Aim: find the pressure at which AlRh (CsCl type) has a volume per atom of 12.7 Å³ (tolerance 0.1 Å³). Method: r2SCAN, run in GPAW. We are restricted to 0, 3, 6 and 12 GPa. Any other setting cannot be run.

At 3 GPa the result is 13.2 Å³. As the value is too high and pressure lowers the volume per atom, the search moves to 12 GPa. This gives 12.7 Å³. That meets the target of 12.7 Å³ within tolerance. No further runs needed.